### Which of the crystals of space group I2_12_12_1 has the wanted volume per atom

Find which of 11 crystals of space group I2_12_12_1 has a volume per atom within 0.600 Å³ of 24.634 Å³. Each candidate is calculated in turn, using HSE06 in the unnamed code. The table gives the known mean atomic mass of each candidate.

```
candidate  mean atomic mass (u)
AsNO                       35.0
LiInSeS                    58.2
SbNO                       50.6
Zn2HgSe3                   94.7
MgSiSbAs                   62.3
LiGaSeS                    46.9
ZnSiSbAs                   72.5
Zn2HgTe3                  119.0
ZnCd2Se3                   87.9
PNO                        20.3
SiGe2SnC4                  42.5
```

Among crystals of space group I2_12_12_1, a higher mean atomic mass has mostly gone with a larger volume per atom in earlier results, and we use this to choose.

First, LiGaSeS: 21.634 Å³. Below target, so the next candidate has a higher mean atomic mass. This is MgSiSbAs, at 62.3 u, giving 26.550 Å³. The linear estimate for the mean atomic mass is about 56.3 u. The nearest candidate left is LiInSeS (58.2 u), giving 24.484 Å³. This is the crystal we were looking for, so the search ends here.